## A screen of crystals that contain silicon by volume per atom

In this part we want to find which of 11 crystals that contain silicon has a volume per atom of 22.396 Å³, within 0.400 Å³. The volume per atom is calculated for one candidate at a time with MACE-MPA-0+D3(BJ) in MACE.

The table below lists the mean atomic mass of each candidate, which we already know.

| candidate | structure | mean atomic mass (u) |
|---|---|---|
| Cu2HgSiSe4 | I-4 | 84.0 |
| Be2SiGeAs4 | I-4 | 52.3 |
| ZnAl2SiN4 | Pm | 25.4 |
| HfSi3O8 | P3m1 | 32.6 |
| K2SiF6 | Fm-3m | 24.5 |
| SiGeO4 | C2 | 27.5 |
| Si3N4 | P31c | 20.0 |
| Li4Cd2SiGeO8 | C2 | 30.1 |
| SiGe3C2O4 | C2 | 33.4 |
| Si3GeO8 | P2/m | 23.7 |
| ZrSi2GeSn2N8 | Pm | 40.7 |

Our choice was guided by earlier results for crystals that contain silicon, where those with a higher mean atomic mass mostly also have a larger volume per atom.

For HfSi3O8, our first candidate, we get a volume per atom of 19.898 Å³. This is too low, so next we tried a crystal with a higher mean atomic mass: ZrSi2GeSn2N8, whose mean atomic mass is 40.7 u. It gives 13.612 Å³. With ZrSi2GeSn2N8 the value moved the wrong way, even though the rule of thumb said otherwise. The mean atomic mass alone does not settle it, so we went on. To bring the value up, Cu2HgSiSe4 with a higher mean atomic mass (84.0 u) is calculated next: 22.489 Å³. So this is the crystal we were looking for.